Which of 10 crystals that contain zinc has a band gap of 1.824 eV, within 0.200 eV? We calculate the band gap with GLLB-SC in GPAW, one candidate at a time. The structures come from an earlier relaxation with r2SCAN.

The table lists the mean atomic mass of each candidate, which we already know.

```
candidate          mean atomic mass (u)
BaZnF4 (Cmc2_1)                    46.5
Zn2CdO3 (Cmc2_1)                   48.5
ZnCd3HgSe5 (Cm)                    99.8
Mg3ZnSe3S (Cm)                     50.9
Zn2CdTe3 (C222_1)                 104.3
ZnBe2Br6 (C222)                    62.5
Zn2TeS (Cm)                        72.6
ZnSnN2 (R-3m)                      53.0
Zn2SnO4 (Imma)                     44.8
Zn2Cd2TeSe3 (Cm)                   90.0
```

Among crystals that contain zinc, a higher mean atomic mass mostly goes with a smaller band gap, according to earlier results. This guides our next pick.

For Zn2SnO4, our first candidate, the band gap is 2.763 eV. We need a lower value, so we choose Mg3ZnSe3S, with a higher mean atomic mass of 50.9 u. Its result is 3.940 eV. Against the rule of thumb, Mg3ZnSe3S leaves us further from the target, which shows the limits of the mean atomic mass as a guide. Since the value lies above the target, we move to a higher mean atomic mass and take Zn2TeS, at 72.6 u. It yields 1.712 eV. This is the crystal we are looking for, so the search stops here.